## Screening crystals of space group P4/mmm that contain nitrogen for a target density

Which of 13 crystals of space group P4/mmm that contain nitrogen has a density of 4.5 g/cm³, within 0.2 g/cm³? We calculated the density with PBE in VASP, one candidate at a time. The mean atomic mass of each candidate is already known and is listed below.

```
candidate  mean atomic mass (u)
Mg5SnN2                   33.53
TaAl3N4                   39.74
Ho3N                     127.20
Zr3TiN4                   47.20
YNb4N                     79.09
In2SbN3                   65.57
Ti2BN                     30.14
WSiSN2                    54.40
Ga4As3N                   64.71
TaRhN2                    77.97
GaN                       41.87
Ta5N                     153.13
BaTlN                    118.57
```

Among crystals of space group P4/mmm that contain nitrogen, a higher mean atomic mass has mostly been found together with a higher density in earlier results, and the selection of candidates was guided accordingly.

For Ta5N, the first candidate, the calculation yields 9.8 g/cm³. With the value above the target, the search moved to In2SbN3, a crystal with a lower mean atomic mass (65.57 u), which gives 4.4 g/cm³. As this value matches the target within the tolerance, the search ends with this crystal, after two runs in total.